Which of 12 films that contain rubidium has an ionisation energy of 6.932 eV, within 0.200 eV? We calculate the ionisation energy one candidate at a time with HSE06@PBE in GPAW 26.7.0. The crystal structures used here had been relaxed beforehand with a different method, PBE.

The band gap of each candidate is known from earlier calculations and is listed in the following table.

```
candidate	crystal structure	film	band gap (eV)
Cs4RbF5(010)	C2/m	4.3 Å	6.2
RbAu(110)	CsCl type	17.8 Å	1.0
CsRbPtCl6(110)	F-43m	14.7 Å	3.3
RbKCl2(110)	P4/mmm	19.7 Å	6.0
Cs3RbAg2Au6Se6(010)	–	11 Å, Ag at the surface	1.9
Rb2K3F5(001)	–	14 Å, Rb at the surface	6.5
RbKGeF6(11-20)	P3m1	5.9 Å	7.7
RbNaHI(110)	P4mm	9.2 Å	4.1
Rb2S3(100)	Cmc2_1	3.8 Å	2.5
Rb2O(10-11)	R-3m	10.9 Å	1.6
CsRbH2(11-20)	R-3m	11.0 Å	3.0
RbNaICl(110)	P4mm	6.5 Å	5.0
```

The choice of candidates was guided by earlier results for films that contain rubidium, in which a larger band gap mostly came with a higher ionisation energy.

The first calculation, for RbNaICl(110), yields 6.618 eV.

To raise the result, we choose a crystal with a larger band gap, RbKCl2(110) at 6.0 eV, which gives 7.091 eV.

The search thus ends with this crystal as the one that was sought.